## Work function of YSb (rock salt) as a function of thickness of a film with (001) faces

Which thickness of a film with (001) faces brings the work function of YSb (rock salt) to 4.054 eV? We accept results within 0.006 eV. Each run is done with GPAW 26.7.0 at the r2SCAN level. Only the settings 9.2, 12.2, 15.3 and 18.4 Å are available for runs.

Starting point: 15.3 Å. This gives 4.071 eV.

Too high so far. We do not yet know which way to move, so we test 9.2 Å. This gives 3.844 eV.

The target lies between the results at 9.2 Å and 15.3 Å. So the next run is at 12.2 Å, between them. It gives 4.055 eV.

That is within the tolerance of the target. The search ends here.